The question here is at which strain along [0001] under uniaxial stress the volume per atom of Mg2SiSnO6 (R3) reaches 10.467 Å³, within 0.010 Å³. We answer it with PBE calculations in VASP. The available settings are limited to 0, +1.2, +2.4 and +3.6 %.

We start at 0 % and get 10.291 Å³. Our current value is too low, and stretching a crystal usually gives it more volume. The search therefore moves to +1.2 %, which gives 10.378 Å³.

Drawing a straight line through the last two results, we expect the target near +2.4 %. We take the closest available setting, +2.4 %, and get 10.469 Å³. This lies within the tolerance around the target of 10.467 Å³, and the search stops after three runs.